## Pressure as a control on the lattice parameter a of Co3PdSi4 (R3)

Using PET-OMat-S in UPET, we searched for the pressure giving a lattice parameter a of 6.34 Å for Co3PdSi4 (R3), to within 0.01 Å. Runs were possible only at 0, 4, 8, 12 and 16 GPa.

The first run, at 0 GPa, gave 6.38 Å. The result so far was too high. It is known that pressure usually shortens the lattice parameters, so 8 GPa was chosen next and gave 6.30 Å.

From a straight line through the last two points, the target lay at about 4.0 GPa. The run at 4 GPa, the nearest setting, gave 6.34 Å. That result lay close enough to the target of 6.34 Å, so no further runs were made.